**Candidates for a target maximum zone-centre phonon frequency without LO shift among crystals that contain aluminium**

Question: which of 15 crystals that contain aluminium has a maximum zone-centre phonon frequency without LO shift of 889.80 cm⁻¹, within 20.00 cm⁻¹? The maximum zone-centre phonon frequency without LO shift is calculated with PET-OMAD-S+D3(BJ) in UPET, one candidate at a time.

Table: bulk modulus of the candidates, from earlier calculations.

| candidate | structure | bulk modulus (GPa) |
|---|---|---|
| AlGa2As3 | P3m1 | 70.4 |
| Al4GaP5 | Imm2 | 86.9 |
| AlGa2As2P | I-4m2 | 75.8 |
| Al2InSb2As | I-4m2 | 56.9 |
| Al4In3As4P3 | R3m | 70.9 |
| AlCuSi2N4 | I-4 | 234.7 |
| Al4TeSeS2 | P3m1 | 36.7 |
| AlInBiP | Pm | 56.2 |
| YAl2InN4 | R3m | 200.1 |
| Al3Se2S | Cm | 37.8 |
| Sc2AlInN4 | C2/m | 206.8 |
| Al5InP6 | P3m1 | 84.3 |
| AlBAsN | P-6m2 | 84.5 |
| Al5As2P3 | Imm2 | 81.1 |
| Sc3Al3In2N8 | Cm | 179.8 |

Among crystals that contain aluminium, a higher bulk modulus mostly goes with a higher maximum zone-centre phonon frequency without LO shift, according to earlier results. The choice of the next candidate follows this trend.

1. First, AlInBiP is calculated, giving 379.06 cm⁻¹.
2. The result is too low. AlCuSi2N4, with a higher bulk modulus of 234.7 GPa, follows and gives 884.60 cm⁻¹.

This meets the target within the tolerance, and the search among the crystals ends here.